## Screening crystals that contain aluminium for a target band gap

Which of 11 crystals that contain aluminium has a band gap of 2.7 eV, within 0.2 eV? The band gap is calculated with mBJ in VASP, one candidate at a time. The crystal structures were relaxed beforehand with r2SCAN. The mean atomic mass of each candidate is already known:

| candidate | mean atomic mass (u) |
|---|---|
| Al2SbAs (P-4m2) | 62.66 |
| Al2GaInO6 (Cm) | 33.45 |
| AlInAg2Te4 (I-4) | 108.49 |
| LuYAl2O6 (P2_1/c) | 41.38 |
| ScAlIn2N4 (Cm) | 44.70 |
| ScZn4AlO7 (P6_3/mmc) | 34.27 |
| LaTiAlPbO6 (P4_2/mmc) | 51.70 |
| Al3GaO6 (Cm) | 24.67 |
| NbAlPb2O6 (Amm2) | 63.03 |
| ZrAl2O5 (Cmcm) | 28.15 |
| NaAlSiO4 (P6_3) | 20.29 |

In earlier results for crystals that contain aluminium, the band gap is mostly smaller where the mean atomic mass is higher. Candidates are chosen accordingly.

Starting with ZrAl2O5 gives 5.8 eV. To bring the value down, Al2SbAs with a higher mean atomic mass (62.66 u) is calculated next: 1.4 eV. A straight line through the last two points calls for a mean atomic mass of about 52.46 u. LaTiAlPbO6, whose mean atomic mass is 51.70 u, comes nearest and gives 2.6 eV. The value falls inside the tolerance, so the search stops with this crystal.